This page follows a search among 10 crystals of space group P2/m for a formation energy of -2.705 eV/atom, within 0.100 eV/atom. Each candidate gets its own PBEsol calculation in SIESTA.

The table below lists the mean nearest-neighbour distance of each candidate from earlier calculations.

```
candidate    mean nearest-neighbour distance (Å)
Co2CuPtO4                                   1.90
NbMo                                        2.70
ScInSeS2                                    2.57
ScGaSeS2                                    2.47
HfTiNb2N4                                   2.16
YScAlGaN4                                   2.09
ScInO3                                      2.11
In6CoCu2Au3                                 2.70
Hf3NbO8                                     2.06
ScAlSeS2                                    2.45
```

The choice of candidates follows earlier results for crystals of space group P2/m, in which those with a larger mean nearest-neighbour distance mostly show a higher formation energy. First comes ScInSeS2, with a result of -1.074 eV/atom. Since the value is too high, we try ScInO3, which has a smaller mean nearest-neighbour distance (2.11 Å). It gives -2.651 eV/atom. This is the crystal we look for, and no further candidates are needed.